# Finding a target Grüneisen parameter among crystals of space group P-43m that contain phosphorus

Among 9 crystals of space group P-43m that contain phosphorus, one with a Grüneisen parameter of 0.624, within 0.009, is sought. Calculations use PBEsol in VASP, for one candidate at a time.

The shear modulus of each candidate is known from earlier calculations. The values are listed below.

| candidate | shear modulus (GPa) |
|---|---|
| In4SbP3 | 27 |
| GaIn3P4 | 36 |
| AlB3P4 | 102 |
| Al3GaP4 | 47 |
| Ga3BP4 | 65 |
| Ga4AsP3 | 51 |
| Li4Zn4AsP3 | 52 |
| Al4As3P | 41 |
| In4BiP3 | 25 |

Earlier work on crystals of space group P-43m that contain phosphorus shows a trend. A higher shear modulus mostly comes with a larger Grüneisen parameter. The next candidate is chosen with this in mind. The first candidate is Li4Zn4AsP3. Its Grüneisen parameter comes out at 1.334. Since the result is too high, In4BiP3 comes next. Its shear modulus of 25 GPa is lower. The calculation gives 0.602. From the last two results, a linear estimate gives a shear modulus of about 26 GPa. Among the remaining crystals, In4SbP3 is nearest, at 27 GPa. The calculation gives 0.620. This crystal meets the target of 0.624. No more candidates need testing.